# Crystals of space group R3m with a chosen minimum optical phonon frequency

Target: a minimum optical phonon frequency of 122 cm⁻¹, within 3 cm⁻¹. Candidates: 11 crystals of space group R3m. Method: PET-OMat-S in UPET, one calculation at a time. The table lists the bulk modulus of each candidate. The values come from earlier calculations.

```
candidate,bulk modulus (GPa)
Ta2Co9W,231.89
Ta3WMo3,233.95
NaSbSeS,37.94
In7As6P,49.41
Al2Co2Cu3,133.12
Ga4SbAs2P,55.74
In8SbAs2P5,50.96
AlIn4Sb2P3,48.66
V4SeS7,45.63
Al5SbAs3P,64.42
ZnSiAsP,67.80
```

In crystals of space group R3m, the minimum optical phonon frequency is mostly higher where the bulk modulus is higher. Earlier results show this, and we use it to choose. First candidate: Ta2Co9W, giving 94 cm⁻¹. The result is below the target. So the next pick is Ta3WMo3, with a higher bulk modulus of 233.95 GPa. It gives 123 cm⁻¹. The result is within the tolerance. The search ends with this crystal.